At which biaxial strain in the (0001) plane does the mean nearest-neighbour distance of BaAlSi (P-6m2) reach 2.833 Å, within 0.001 Å? We answer this with PET-OMAD-S calculations in UPET 0.3.1. Calculations are available only at -1.5, -1, -0.5 and 0 %.

Starting at -1.5 % gives 2.805 Å. Because stretching a crystal usually moves its atoms apart, a value that is too low points to -0.5 %. It gives 2.823 Å. A linear estimate from the last two runs points to about +0.06 %. We run the nearest setting, 0 %, and obtain 2.833 Å. This meets the target: 0 % gives 2.833 Å, after three runs in total.

The complete sequence of runs is given in the following table.

```
strain (%),mean nearest-neighbour distance (Å)
-1.5,2.805
-0.5,2.823
0,2.833
```